# Adjusting biaxial strain in the (0001) plane to reach a target minimum direct gap for ZnS (wurtzite)

Goal: a minimum direct gap of 2.145 eV for ZnS (wurtzite), within 0.007 eV, by adjusting the biaxial strain in the (0001) plane. All runs use LDA in VASP. The available settings are 0, +0.75, +1.5 and +2.25 %. I cannot run the calculation at any other value.

Starting at 0 %, I get 2.199 eV. Because the first run, at the end of the range, gave a value that was too high, I could only move in one direction. I chose +1.5 % and obtained 2.146 eV. The search is complete after two runs, as the result falls within the tolerance.